Screening crystals of space group I-4m2 by minimum direct gap

Among 13 crystals of space group I-4m2, the aim was a minimum direct gap of 2.5 eV to within 0.1 eV. Each candidate was calculated in turn with LDA in Quantum ESPRESSO 7.5. The geometries used here came from an earlier relaxation with PBEsol. For guidance, the mean atomic mass was already available for every candidate, as listed.

| candidate | mean atomic mass (u) |
|---|---|
| Zn3Be2Se4S | 56.2 |
| Si4SnC5 | 29.1 |
| AlIn2AsP2 | 65.6 |
| Zn3Te2Se | 88.4 |
| YTaGe2O8 | 45.3 |
| LaNbSi2O8 | 34.7 |
| HfTiO4 | 48.4 |
| AlIn2N3 | 49.8 |
| Al5As3P2 | 42.2 |
| Al2In3P5 | 55.3 |
| La3Ti2N3O4 | 51.5 |
| GaIn2AsP2 | 72.7 |
| MgScSe2I | 70.8 |

The choice was guided by earlier results for crystals of space group I-4m2: a higher mean atomic mass mostly went with a smaller minimum direct gap. The search began with MgScSe2I, at 1.7 eV. To bring the value up, we picked Zn3Be2Se4S, with a lower mean atomic mass of 56.2 u, and obtained 1.8 eV. The value fell short of the target, so we moved to a lower mean atomic mass and took YTaGe2O8 (45.3 u), which gave 3.6 eV. The linear estimate pointed to a mean atomic mass of about 52.0 u. Among the remaining candidates, La3Ti2N3O4 was nearest with 51.5 u, and it gave 0.9 eV. From a straight line through the two latest results, the target lay near a mean atomic mass of 47.8 u. We took HfTiO4, at 48.4 u, and obtained 2.5 eV. With this result the crystal was identified, and the search was complete.